## Adjustment of biaxial strain in the (001) plane to reach a prescribed Fermi velocity for TaWC2 (P4/mmm)

Sought is the biaxial strain in the (001) plane at which TaWC2 (P4/mmm) has a Fermi velocity of 8.18 ×10⁵ m/s, within 0.01 ×10⁵ m/s. Calculations with PBE in GPAW 26.7.0 are used. Structures relaxed beforehand with PBEsol were used. The settings available for runs are limited to -1.5, -0.75, 0, +0.75 and +1.5 %.

The first run, at 0 %, gives 8.34 ×10⁵ m/s. This is too high, and the direction is not yet known, so a second run is made at -0.75 %. It gives 8.40 ×10⁵ m/s. The linear estimate based on the last two runs is +2.00 %. Taking the nearest available setting, +1.5 %, yields 8.18 ×10⁵ m/s. The target of 8.18 ×10⁵ m/s is thus met within the tolerance, and the search is concluded after three runs.